I looked for the share of Zn replaced by Mg at which the density of Zn3HgSe2S2 (Amm2) hits 4.2 g/cm³ (tolerance 0.1 g/cm³), using MACE-MPA-0 in MACE. Runs are only available at 0, 33.3, 66.7, 83.3 and 100 %.

A first run at 66.7 % gives 4.4 g/cm³.

Too high, but one run can't show which way to move. A second run at 83.3 %: 4.2 g/cm³.

This is within the tolerance, and the search is done.